Target: a lattice parameter b of 5.2864 Å for Mg2SiGeN4 (Pc), within 0.0050 Å. Setting varied: pressure. Method: r2SCAN in the unnamed code. Keep in mind that the calculations are available at 0, 2.5, 5 and 10 GPa and at no other settings.

Starting at 0 GPa, we obtain 5.3839 Å. At this point the result is too high. It is known that pressure usually shortens the lattice parameters. Following that, the next run uses 5 GPa, and the value there is 5.3337 Å. From a linear estimate through the last two points, the target should be reached at roughly 9.7 GPa. Running at the nearest setting, 10 GPa, gives 5.2878 Å. This is acceptably close to the target of 5.2864 Å, so the search is complete.

The table below lists all runs described above, in the order in which they were made.

| pressure (GPa) | b (Å) |
|---|---|
| 0 | 5.3839 |
| 5 | 5.3337 |
| 10 | 5.2878 |